Choosing the biaxial strain in the (11-20) plane that gives TeO3 (R-3c) a target band gap

The biaxial strain in the (11-20) plane is varied until the band gap of TeO3 (R-3c) lies within 0.030 eV of 3.821 eV. The band gap is obtained with evGW0@PBEsol in VASP. Before these calculations, the structures were relaxed with r2SCAN. Only the settings -4.5, -3, -1.5 and 0 % are available for calculation.

The first run, at 0 %, gives 3.325 eV. At the starting setting, which lies at one end of the range, the value came out too low. All remaining candidates lie on one side of this setting. Of these, −1.5 % was run next. Its result is 3.599 eV. Drawing a straight line through the last two runs gives about −2.7 %. At −3 %, the nearest available setting, the result is 3.824 eV. The target is met within the tolerance. The search ends with this run.